# A search among crystals that contain oxygen for a wanted value of band gap

Among 9 crystals that contain oxygen, I looked for one with a band gap of 3.49 eV (within 0.20 eV), calculating candidates one by one with RPBE+U in VASP 6.6.1. For each candidate, the mean nearest-neighbour distance from earlier calculations is as follows.

| candidate | structure | mean nearest-neighbour distance (Å) |
|---|---|---|
| ZrHfGe2O8 | I-4m2 | 1.8369 |
| CuScO2 | P4/mmm | 2.0697 |
| AlCuO2 | P4mm | 1.9774 |
| ZnCO3 | R-3c | 1.4683 |
| CuO | P4_2/mmc | 1.9760 |
| ZrHfTi2O8 | I-4m2 | 1.8874 |
| HfSnO4 | R-3m | 2.2047 |
| ZnO | P4_2/mmc | 2.0223 |
| ZrHfSi2O8 | I-4m2 | 1.7321 |

Earlier results for crystals that contain oxygen show that those with a larger mean nearest-neighbour distance mostly have a smaller band gap, and this is used to guide the choice of candidates.

The calculation for CuO, the first candidate, gives 0.00 eV. Since the result is below the target, I chose a crystal with a smaller mean nearest-neighbour distance, namely ZrHfSi2O8 (1.7321 Å), which gave 4.61 eV. A linear estimate from the last two results points to a mean nearest-neighbour distance near 1.7914 Å. The closest remaining candidate is ZrHfGe2O8, at 1.8369 Å, which gives 4.09 eV. That is too high, so the next candidate should have a larger mean nearest-neighbour distance: ZrHfTi2O8, at 1.8874 Å. It gave 3.56 eV. The result agrees with 3.49 eV, which identifies this crystal as the one sought.